### Share of Ga replaced by Al required for a given lattice parameter a in Ga5Sb4As (Cm)

Task: find the share of Ga replaced by Al at which Ga5Sb4As (Cm) has a lattice parameter a of 14.194 Å (tolerance 0.005 Å). Calculations are run with PET-OMAD-S in UPET. Calculations can be carried out at 0, 20, 60, 80 and 100 % and at no other settings.

Starting at 80 %, a value of 14.180 Å is found. The value is below the target. A second run at 60 % is made to find the direction and gives 14.163 Å. A straight line through the last two runs reaches the target at about 96 %. The nearest available setting, 100 %, gives 14.197 Å. The value is within the tolerance, and the search was stopped here, after three runs.

The runs described above are tabulated below in order of execution.

```
share replaced (%)   a (Å)
80                  14.180
60                  14.163
100                 14.197
```